Adjusting biaxial strain in its plane to reach a target band gap in Mo2SeS3 (single layer)

The aim is to find the biaxial strain in its plane that brings the band gap of Mo2SeS3 (single layer) to 1.370 eV, within a tolerance of 0.020 eV. The calculations are carried out with PBEsol in VASP. It should be recorded that runs were possible at 0, +0.5, +1 and +2 % and at no other settings.

Starting at 0 %, the calculation yielded 1.734 eV. Because the first run was made at the extreme setting and its result was too high, the search can proceed in one direction only. The run at +1 % followed and gave 1.609 eV.

The target was approached but not reached. The next run was therefore made further along, at +2 %, and it gave 1.379 eV. The result agrees with the target of 1.370 eV within the tolerance, so no further runs are needed. The search took three runs.